### Searching crystals of space group P-3m1 for a target effective electron mass

The aim is to find, among 10 crystals of space group P-3m1, a crystal whose effective electron mass comes to 0.11 mₑ within 0.01 mₑ. The effective electron mass of one candidate at a time is calculated with PBEsol in FLEUR. The crystal structures used here had already been relaxed with PBE before these calculations were run. For each candidate, the minimum direct gap is already available from earlier calculations and is collected in the table that follows.

| candidate | minimum direct gap (eV) |
|---|---|
| KNaCl2 | 4.755 |
| AlGaCu2O4 | 1.866 |
| ScInCu2O4 | 0.879 |
| AlGaAg2O4 | 2.022 |
| ScInN2 | 1.092 |
| YIn2N3 | 0.748 |
| Ca2PbCl6 | 4.045 |
| LuYAl2O6 | 3.738 |
| Ca2PbBr6 | 3.314 |
| Ca2PbF6 | 4.932 |

Among crystals of space group P-3m1, earlier results indicate that a larger minimum direct gap mostly goes with a larger effective electron mass, so the search was steered by the minimum direct gap of each candidate.

For AlGaAg2O4, the first crystal tried, the result is 0.36 mₑ. The result is too high. A crystal with a smaller minimum direct gap is chosen next, namely YIn2N3, with 0.748 eV, and the calculation gives 0.11 mₑ. This crystal is the one that was looked for, and the search stopped here.